## Finding a crystal with a set minimum direct gap among crystals with the rock-salt structure

The task is to find which of 12 crystals with the rock-salt structure has a minimum direct gap of 2.90 eV, within 0.10 eV. The minimum direct gap is calculated for one candidate at a time, with AM05 in Elk. A prior relaxation with PBEsol provided the structures for these calculations. The mean atomic mass is known for all candidates. The table lists it.

| candidate | mean atomic mass (u) |
|---|---|
| NaH | 12 |
| GeTe | 100 |
| MgSe | 52 |
| TlCl | 120 |
| KH | 20 |
| LiH | 4 |
| CaSe | 60 |
| TlBr | 142 |
| NaF | 21 |
| RbH | 43 |
| CaS | 36 |
| TlI | 166 |

The choice of candidates is guided by earlier results. For crystals with the rock-salt structure, those with a higher mean atomic mass mostly have a smaller minimum direct gap.

Candidate 1 is TlBr, with a minimum direct gap of 1.95 eV. This result is too low. A crystal with a lower mean atomic mass is therefore next. This is GeTe, with a mean atomic mass of 100 u. It gives 0.19 eV. The value for GeTe moved away from the target. This shows that the mean atomic mass is only part of the picture. The search proceeds. Since the result was too low, the search moved to NaH, a crystal with a lower mean atomic mass of 12 u. Its value was 4.57 eV. A straight line through the last two results puts the target at a mean atomic mass of about 46 u. Among the remaining candidates, RbH comes nearest, at 43 u. It gives 2.84 eV. This is within the tolerance. This crystal is the one sought.